Which of the crystals of the CsCl type came closest to the wanted volume per atom

In this example we had 11 crystals of the CsCl type and wanted to find one with a volume per atom of 15.77 Å³, within 0.20 Å³. We calculated the volume per atom with PW91 in VASP 6.6.1, one candidate at a time.

Before starting, we collected the known mean atomic mass of each candidate in a table.

```
candidate	mean atomic mass (u)
TiZn	56.6
ZrPt	143.2
TiSe	63.4
TiNi	53.3
TiCo	53.4
TiPt	121.5
GaCo	64.3
TiFe	51.9
GaRu	85.4
TaSi	104.5
TaMo	138.4
```

Our choice was guided by earlier results for crystals of the CsCl type. In those, a higher mean atomic mass had mostly come with a larger volume per atom.

Our first calculation was for TaMo, which gave 16.91 Å³. Since the value was too high, the next candidate needed a lower mean atomic mass. We took TiPt (121.5 u), which gave 16.11 Å³. A straight line through the last two results put the target at a mean atomic mass of about 114.3 u. Of the candidates left, TaSi came nearest (104.5 u), and it gave 15.75 Å³. This was the crystal we had been looking for, so the search stopped here.